## Search over pressure for a specified minimum direct gap of CaMg2As2 (P-3m1)

This entry records a search for the pressure at which CaMg2As2 (P-3m1) has a minimum direct gap of 2.845 eV, to within 0.010 eV. All runs use LAK in VASP 6.6.1. Only the settings 0, 1, 2, 3 and 4 GPa were available for the calculations.

A first calculation was made at 0 GPa. It gave 2.746 eV. Since the first run already sat at the end of the range and fell short of the target, the only settings left to test are on the opposite side. Setting 2 GPa was taken next and gave 2.933 eV. The last two results, joined by a straight line, indicate roughly 1.1 GPa. At 1 GPa, the closest setting, the result was 2.844 eV. The target is thus met within the tolerance, and the search concludes.

For reference, all runs are collected in the following table in chronological order.

```
pressure (GPa)  minimum direct gap (eV)
0                                 2.746
2                                 2.933
1                                 2.844
```